# Locating the strain along [110] under uniaxial stress that yields a desired volume per atom for RuSi (CsCl type)

We determine the strain along [110] under uniaxial stress at which RuSi (CsCl type) attains a volume per atom of 12.60 Å³ to within 0.01 Å³, using PBE in CP2K. Calculations are available only at -3, -2, -1 and 0 %.

A first calculation at 0 % returns 12.71 Å³. The value obtained so far is too high. It is known that stretching a crystal usually gives it more volume, so the search moves to -1 % and obtains 12.67 Å³. The last two results, joined by a straight line, meet the target at roughly -2.7 %. At -3 %, the nearest setting, the calculation yields 12.60 Å³. No further adjustment is required, as this result meets the tolerance.

The runs, in the order carried out, are collected in the following table.

```
strain (%)  volume per atom (Å³)
0                          12.71
-1                         12.67
-3                         12.60
```